Screening films that contain gallium for a target ionisation energy

The question is which of 11 films that contain gallium reaches an ionisation energy of 5.35 eV within 0.08 eV. Calculations with PBEsol in VASP address one candidate at a time. Earlier calculations give the following values of band gap for the candidates.

| candidate | crystal structure | film | band gap (eV) |
|---|---|---|---|
| Al2GaP2N(11-20) | P3m1 | 5.5 Å | 0.628 |
| Ga2InN3(100) | Cmc2_1 | 14.9 Å | 1.167 |
| Al2GaIn2P5(11-20) | R3m | 6.0 Å | 0.518 |
| GaInP2(110) | Pmn2_1 | 3.6 Å | 0.361 |
| AlGa2B3N6(010) | Cm | 4.3 Å | 0.593 |
| AlGaO3(110) | C2/m | 8.7 Å | 2.631 |
| GaInAsP(11-20) | R3m | 6.1 Å | 0.327 |
| Li3Al2GaO6(100) | C2/m | 4.3 Å | 2.301 |
| GaAgBrN(11-20) | R3m | 6.7 Å | 0.885 |
| AlGaS3(010) | Cc | 6.4 Å | 2.168 |
| GaHO2(010) | Pnma | 6.0 Å | 2.949 |

For films that contain gallium, earlier results indicate that band gaps and ionisation energies mostly rise together. Candidates are chosen accordingly.

The search begins with AlGa2B3N6(010), which gives 4.99 eV.

Below target. GaAgBrN(11-20), whose band gap is larger at 0.885 eV, gives 5.75 eV.

From a straight line through the last two points, the target corresponds to a band gap of about 0.731 eV. Al2GaP2N(11-20), at 0.628 eV, comes nearest among those left and yields 5.38 eV.

This is the crystal that was sought. The search ends.